At which strain along [010] under uniaxial stress does the volume per atom of WMoN2 (Pmma) reach 10.324 Å³? A deviation of 0.008 Å³ is allowed. The runs use SevenNet-l3i5 in SevenNet. The settings at which a calculation may be performed are restricted to 0, +1, +2 and +3 %.

The first result is 10.226 Å³. It comes from the run at 0 %. So far the result was too low. It is known that stretching a crystal usually gives it more volume. That pointed to +1 % as the next setting. The run gave 10.263 Å³.

A straight line through the last two runs reaches the target at about +2.6 %. The nearest available setting is +3 %. It gives 10.339 Å³. One result is above the target, the other below. They come from +1 % and +3 %. The next run is at +2 %, and it yields 10.301 Å³. The search ends without a match. +2 % and +3 % are neighbouring settings. Their results bracket 10.324 Å³. Both miss the tolerance. +3 % comes closest, with 10.339 Å³. Linear interpolation puts the target at about +2.6 %.